Which of 10 crystals that contain yttrium has a band gap of 2.811 eV, within 0.100 eV? The band gap is calculated with PBEsol in Quantum ESPRESSO, one candidate at a time.

Earlier calculations give the formation energy of each candidate, listed below.

| candidate | structure | formation energy (eV/atom) |
|---|---|---|
| YAl4GaN6 | Cm | -1.2540 |
| YSc3InN5 | R3m | -1.5697 |
| YInS2 | R3m | -1.4257 |
| La2YAg3O6 | C2/m | -2.2308 |
| YFe2Si2 | I4/mmm | -0.7461 |
| Y2MgNiAg | Cmmm | -0.3560 |
| Y2Si2O7 | P2_1/m | -3.3221 |
| YAgS2 | P3m1 | -1.3781 |
| Y2Ni2S3O3 | P-4m2 | -1.4894 |
| LaYGa2O6 | P4/mmm | -2.6392 |

Among crystals that contain yttrium, a higher formation energy has in earlier results mostly gone with a smaller band gap. The search makes use of this. First, YAgS2 is calculated, giving 1.953 eV. The value lies below the target. The next candidate has a lower formation energy: YSc3InN5, at -1.5697 eV/atom, which gives 0.469 eV. Contrary to expectation, the result for YSc3InN5 moved away from the target. This shows that the formation energy alone is not decisive. The search proceeds. Since the result is too low, LaYGa2O6 is chosen next for its lower formation energy of -2.6392 eV/atom. The result is 3.003 eV. From a straight line through the last two points, a formation energy of about -2.5582 eV/atom is expected to meet the target. La2YAg3O6 comes closest at -2.2308 eV/atom and gives 2.871 eV. The calculation for La2YAg3O6 gives 2.871 eV, which meets the target after four runs.